The target is a Young's modulus of 55 GPa, within 3 GPa. There are 10 crystals that contain indium to choose from. Candidates are calculated one by one, using MACE-MPA-0 in MACE.

Each candidate's mean nearest-neighbour distance comes from an earlier calculation. The table gathers these values.

| candidate | structure | mean nearest-neighbour distance (Å) |
|---|---|---|
| AlGaIn2As4 | P-42m | 2.545 |
| Ga3InSb4 | Cm | 2.704 |
| ScInAg2O4 | P-3m1 | 2.134 |
| LiInS | P4/mmm | 2.571 |
| TaInSeS | Pmc2_1 | 2.638 |
| GaInFe2O6 | P-3m1 | 2.024 |
| Zn2AlInO5 | P6_3/mmc | 1.976 |
| ScIn3O6 | Pc | 2.137 |
| Al8In2SbAs4P5 | Cm | 2.429 |
| In5P4N | R3m | 2.455 |

For crystals that contain indium, earlier results link two properties. When the mean nearest-neighbour distance is larger, the Young's modulus is mostly lower. The search follows this trend.

First comes Zn2AlInO5. Its result is 138 GPa. The result is above the target. A crystal with a larger mean nearest-neighbour distance is needed. In5P4N has a mean nearest-neighbour distance of 2.455 Å, and it gives 75 GPa. A linear estimate from the last two results gives a mean nearest-neighbour distance of about 2.607 Å. TaInSeS is nearest among those left. Its mean nearest-neighbour distance is 2.638 Å, and it gives 54 GPa. That is close enough to 55 GPa. So this crystal is the answer. It took three runs.